**Crystals that contain lutetium: finding a crystal by its bulk modulus**

Task: pick out, from 13 crystals that contain lutetium, one with a bulk modulus of 136.8 GPa (within 4.0 GPa). The bulk modulus comes from PBEsol runs in GPAW, one crystal per run.

We start from known values. Earlier calculations give the mean nearest-neighbour distance listed here for each candidate.

```
candidate     structure  mean nearest-neighbour distance (Å)
LuTiRu2         Heusler                                2.740
LuYV2O8           I-4m2                                1.800
LuCdSn     half-Heusler                                2.916
KLuF4              R-3m                                2.261
LuNiSb     half-Heusler                                2.674
Lu2VAsO8          I-4m2                                1.798
LaLuO3            P-3m1                                2.302
Lu3TiH8           Pm-3m                                1.992
Lu2CdS4          spinel                                2.559
LuPdSb     half-Heusler                                2.785
LuBi          rock salt                                3.065
LuYCu2          Heusler                                2.931
Lu2YScO6             R3                                2.140
```

Earlier results for crystals that contain lutetium show a pattern. Those with a larger mean nearest-neighbour distance mostly have a lower bulk modulus. This guides our choice. First up is Lu2CdS4, with a result of 72.4 GPa. Too low. The next candidate should have a smaller mean nearest-neighbour distance. We take LuYV2O8 (1.800 Å), which gives 141.8 GPa. This is above the target. Next comes Lu2YScO6, whose mean nearest-neighbour distance is larger: 2.140 Å. It gives 133.1 GPa. This is the crystal we were looking for.